We search 10 crystals that contain zinc for one with a band gap of 1.5 eV to within 0.1 eV, computing each candidate in turn with PBE+D3 in SIESTA 5.4.2. All structures had been relaxed with PBEsol prior to these calculations.

Known values of mean atomic mass for the candidates are as follows.

```
candidate     structure  mean atomic mass (u)
Zn4HgTe2Se3         R3m                 95.42
ZnCdSi2O6            Cm                 33.00
MgZn3HgS5           R3m                 58.13
ZnIn2Se4            I-4                 87.27
ZnIn2Se4           Aem2                 87.27
ZnSnSb2           I-42d                106.90
MgZnO2           P4/mmm                 30.42
Zn4HgTe2SeS2        R3m                 86.04
MgZn5O6            P3m1                 37.27
Mg2ZnCdO4         P-4m2                 36.30
```

Prior data on crystals that contain zinc link a higher mean atomic mass with a smaller band gap in most cases. This relation directs the search.

We start with Zn4HgTe2Se3, which gives 0.0 eV. Since the value lies below the target, we choose MgZnO2, a crystal with a lower mean atomic mass (30.42 u). It returns 1.7 eV. The last two results, joined by a straight line, point to a mean atomic mass of roughly 38.07 u. MgZn5O6, with 37.27 u, is nearest among those left and returns 1.2 eV. From a straight line through the latest two points, the target corresponds to a mean atomic mass of about 33.16 u. We calculate ZnCdSi2O6 (33.00 u), the closest match, and obtain 1.4 eV. The search concludes with this crystal, which matches the target.